# Lattice parameter a of MgZnAl4O8 (F-43m) versus share of Al replaced by Sc: search for a target value

The aim is to find the share of Al replaced by Sc at which the lattice parameter a of MgZnAl4O8 (F-43m) reaches 8.3201 Å, within 0.0400 Å. Calculations with rigid-ion Morse in LAMMPS are used. Results can be obtained for 0, 25, 50, 75 and 100 %, but not for intermediate or other settings.

Starting at 100 %, the result is 8.7409 Å. With the value of the first run too high at the extreme setting, the search can proceed in one direction only. It continues with 75 %, giving 8.5964 Å. By linear estimate from the last two runs, the target lies at about 27 %. The run at 25 %, the nearest setting available, gives 8.2573 Å. Since the target falls between the runs at 25 % and 75 %, the next run is at 50 %, giving 8.4358 Å. With the target of 8.3201 Å falling between the results for the neighbouring settings 25 % and 50 %, and neither within tolerance, the search ends without a match. The best available setting is 25 %, giving 8.2573 Å. The target would be reached at about 34 % on a straight line between the two.